This run series determines the biaxial strain in the (100) plane at which the band gap of GeS (Pnma) reaches 2.24 eV, within 0.04 eV. Each run is a GLLB-SC calculation in GPAW 26.7.0. The structures used here come from a prior relaxation with rev-vdW-DF2. Calculations are restricted to the settings -2.4, -1.2, 0, +1.2 and +2.4 %.

The first run is at 0 %. It gives 1.88 eV. The target is higher than this result. A second point is needed to find the direction. At +1.2 %, the value is 2.23 eV. The result is close enough to the target. The search finishes after two runs.